Problem: find the biaxial strain in the (0001) plane for which the calculated mean nearest-neighbour distance of MoS2 (P6_3/mmc) lies within 0.001 Å of 2.390 Å. Method: r2SCAN+rVV10, in VASP. Only the following settings are available for runs: -3, -2, -1 and 0 %.

We begin at 0 % and obtain 2.404 Å. The value so far is too high. Since stretching a crystal usually moves its atoms apart, the next setting should be -2 %. The run at -2 % gives 2.390 Å. That is within the tolerance, and the search is complete.